Target: lattice parameter c of Ga2AsP (P-4m2) at 5.551 Å ± 0.008 Å. Variable: share of Ga replaced by Hg. Method PBEsol, program unnamed. Runs are available only at 0, 5, 12.5 and 25 %.

At 5 %: 5.565 Å. To see which way to go from a value that is too high, run at 25 %. It gives 5.774 Å.

Reverse direction, to 0 %: 5.546 Å. That meets the tolerance. No further runs needed.